**Targeting a given Debye temperature within crystals of three elements**

Calculations with PBEsol+D3 in SIESTA were performed for one candidate at a time, to identify which of 17 crystals of three elements has a Debye temperature of 268.3 K within 10.0 K. The following table lists the known mean atomic mass of each candidate.

\begin{tabular}{lrr}
\hline
candidate & structure & mean atomic mass (u) \\
\hline
CuAsN2 & I-42d & 41.62 \\
SrCaS2 & P4/mmm & 47.95 \\
KPbF3 & cubic perovskite & 60.66 \\
Zn3Te2S & I-4m2 & 80.57 \\
LiInS2 & R-3m & 46.47 \\
In3AsP2 & C222\_1 & 80.22 \\
K3NaH4 & Pm-3m & 18.04 \\
ZnCdSe2 & P3m1 & 83.93 \\
In2HgS4 & I-4 & 79.78 \\
KBiO3 & R-3 & 59.21 \\
NaClO3 & P2\_1/m & 21.29 \\
Rb3BrCl2 & P-3m1 & 67.87 \\
Zn4TeSe3 & P-43m & 78.25 \\
LiZnP & half-Heusler & 34.43 \\
SrMgSe2 & R-3m & 67.47 \\
Zn3Te2Se & P3m1 & 88.39 \\
LiZnN & half-Heusler & 28.78 \\
\hline
\end{tabular}

Earlier results for crystals of three elements show that those with a higher mean atomic mass mostly have a lower Debye temperature. This trend guided the choice of candidates.

The search starts with NaClO3, which gives 352.6 K.

Since the value exceeds the target, LiZnP was taken next because of its higher mean atomic mass of 34.43 u. The result is 501.1 K.

Against the rule of thumb, LiZnP lies further from the target. Other factors than the mean atomic mass evidently matter. The search continues. Since the value exceeds the target, Zn4TeSe3 was taken next because of its higher mean atomic mass of 78.25 u. The result is 235.2 K.

A straight line through the last two results puts the target at a mean atomic mass of about 72.80 u. Of the remaining candidates, Rb3BrCl2 (67.87 u) comes nearest and gives 154.1 K.

Contrary to the expected trend, the result for Rb3BrCl2 is further from the target. The mean atomic mass is therefore not all that counts. Further candidates were calculated. To raise the result, a candidate with a lower mean atomic mass was selected: LiInS2, with 46.47 u. It gives 393.6 K.

Linear estimate: a mean atomic mass of about 57.67 u. Nearest remaining candidate: KBiO3, with 59.21 u. Result: 263.7 K.

This crystal is the one sought, and the search ends after six runs.